Which of 14 crystals of space group P3m1 has a density of 7.765 g/cm³, within 0.200 g/cm³? We calculate the density for one candidate at a time with SCAN in VASP 6.6.1.

The mean atomic mass of every candidate is already known and is listed below.

<table>
<tr><th>candidate</th><th>mean atomic mass (u)</th></tr>
<tr><td>MgSiAs2</td><td>50.6</td></tr>
<tr><td>Cd3TeSeS</td><td>96.0</td></tr>
<tr><td>NbVSi</td><td>57.3</td></tr>
<tr><td>ScAl2N3</td><td>23.5</td></tr>
<tr><td>Hg2TeS</td><td>140.2</td></tr>
<tr><td>NiPtRu2</td><td>114.0</td></tr>
<tr><td>Si3Sn2C</td><td>55.6</td></tr>
<tr><td>Si3Ge2C</td><td>40.3</td></tr>
<tr><td>Al3CoNiRu</td><td>49.9</td></tr>
<tr><td>TaSiC2</td><td>58.3</td></tr>
<tr><td>Zr3Hf2NbN6</td><td>67.3</td></tr>
<tr><td>In2BN3</td><td>47.1</td></tr>
<tr><td>ZrWSi</td><td>101.0</td></tr>
<tr><td>YGaN2</td><td>46.7</td></tr>
</table>

Earlier results for crystals of space group P3m1 show that those with a higher mean atomic mass mostly have a higher density. This guides the choice of the next candidate. First we calculate YGaN2: the density is 5.242 g/cm³. Since the value is below the target, the next choice is Zr3Hf2NbN6, whose mean atomic mass is higher at 67.3 u. The result is 9.680 g/cm³. The last two results, joined by a straight line, point to a mean atomic mass near 58.4 u. Running TaSiC2, whose mean atomic mass of 58.3 u is the nearest among those left, gives 7.931 g/cm³. The result matches the target of 7.765 g/cm³, so this is the crystal sought. The search ends after three runs.